## Finding the strain along [100] under uniaxial stress that gives Ta10Si3Ge3 (Fmm2) the wanted density

Using r2SCAN in VASP, I search for the strain along [100] under uniaxial stress at which the density of Ta10Si3Ge3 (Fmm2) equals 13.59 g/cm³, within 0.01 g/cm³. I can only run the calculation at the following settings: -1, 0, +1 and +2 %.

The first run, at 0 %, gives 13.53 g/cm³. My result is too low at this point. Since stretching a crystal usually lowers its density, the next setting should be −1 %. It gives 13.59 g/cm³. This result lies within the tolerance of the target value, so no further run is needed.